Finding a crystal with a wanted density among crystals of space group P3m1 that contain iodine

Using SIESTA 5.4.2 with LDA, the density is calculated for one candidate at a time, to find which of 9 crystals of space group P3m1 that contain iodine has a value of 5.42 g/cm³, within 0.10 g/cm³.

The table below lists the known mean atomic mass for each of the candidates.

```
candidate  mean atomic mass (u)
Mg2PI                      51.6
NbAsI                      98.2
ZrPI                       83.0
NbBiI                     142.9
Cu2AuI3                   117.5
NbSbI                     113.9
NbPI                       83.6
Cd2PI                      95.7
Ca2BiI                    104.0
```

The choice of candidates was guided by a trend seen in earlier results for crystals of space group P3m1 that contain iodine: those with a higher mean atomic mass mostly have a higher density.

1. Cu2AuI3 is calculated first, with a result of 7.19 g/cm³.
2. The result lies above the target, so Cd2PI is tried next, as its mean atomic mass is lower (95.7 u). It gives 5.37 g/cm³.

This is within the tolerance of the target, so this crystal is the one that was looked for.